Selection of crystals that contain sulfur by elastic constant C33

Calculations with Stillinger-Weber in LAMMPS are used to search 10 crystals that contain sulfur for an elastic constant C33 of 129.55 GPa, within 1.00 GPa. One candidate is calculated at a time.

For each candidate, the mean nearest-neighbour distance is already known from previous calculations and is listed below.

| candidate | mean nearest-neighbour distance (Å) |
|---|---|
| Zn3CdHgS5 (R3m) | 2.382 |
| Cd4HgSe2S3 (R3m) | 2.547 |
| Cd7Se3S4 (R3m) | 2.547 |
| Cd5Se2S3 (I-4m2) | 2.558 |
| Zn4CdSe3S2 (R3m) | 2.414 |
| HgS (wurtzite) | 2.537 |
| ZnHg4S5 (R3m) | 2.472 |
| Cd3HgTe3S (R3m) | 2.656 |
| Cd3Hg2Se3S2 (R3m) | 2.566 |
| CdHgS2 (P6_3mc) | 2.529 |

Previous results for crystals that contain sulfur suggest that a larger mean nearest-neighbour distance is mostly accompanied by a lower elastic constant C33. The next candidate is chosen on this basis.

For Cd3HgTe3S, the first candidate, the calculated elastic constant C33 is 81.02 GPa. The result lies below the target, so Zn3CdHgS5 is taken next because of its smaller mean nearest-neighbour distance of 2.382 Å. It gives 129.36 GPa. This crystal meets the target of 129.55 GPa within the tolerance and is the one sought.